Runs with SCC-DFTB+LJ in DFTB+ are used to find the pressure at which H3C5 (P2_1/c) reaches a band gap of 2.886 eV. A deviation of up to 0.010 eV is accepted. The crystal structures were relaxed beforehand with HSE06+D3. The settings available for runs are 0, 2, 4 and 6 GPa, and no others.

At 6 GPa, the first run yields 2.809 eV. The first run at an extreme setting gave a value that was too low. This leaves settings on one side only. We therefore try 4 GPa. The result is 2.891 eV. This is close enough to the target of 2.886 eV. The search is complete. Exactly 2.886 eV would fall at about 4.12 GPa, interpolated between the runs.